The task is to find, among 11 films that contain zinc, a crystal whose ionisation energy is 6.36 eV to within 0.08 eV. Each candidate is calculated in turn with HSEsol, using VASP 6.6.1. The structures entering these calculations come from an earlier relaxation with PBEsol. The following table shows the band gap for each candidate, as obtained in earlier calculations.

```
candidate,crystal structure,film,band gap (eV)
BaZnSO(100),Cmcm,5.9 Å,3.223
ZnSe(10-10),wurtzite,3.4 Å,3.340
Sr2Zn2SbAsF2(100),–,"8 Å, Sb at the surface",1.086
Zn3Hg3Se4S2(100),–,"11 Å, S at the surface",1.767
ZnS(110),–,"10 Å, S at the surface",3.575
Zn2Hg2SeS3(11-20),–,"8 Å, Se at the surface",2.294
ZnHgSeS(11-20),P3m1,8.0 Å,2.131
Zn2Hg2TeS3(11-20),–,"8 Å, Te at the surface",2.313
MgZn3O4(11-20),R3m,6.5 Å,3.275
Zn2TeSe(11-20),P3m1,6.2 Å,2.950
ZnSnSb2(110),I-42d,8.9 Å,0.498
```

Among films that contain zinc, earlier results show that the ionisation energy is mostly higher when the band gap is larger, which gives us a sensible order in which to test the candidates.

The calculation for Zn2Hg2TeS3(11-20), our first candidate, yields 6.02 eV. That falls short of the target, so we move to Zn2TeSe(11-20), which has a larger band gap of 2.950 eV. The calculation gives 6.22 eV. From the last two results, a linear estimate gives a band gap of roughly 3.396 eV. Among the candidates left, ZnSe(10-10) is nearest with 3.340 eV. The result is 6.37 eV. This is the crystal we wanted, found after three runs.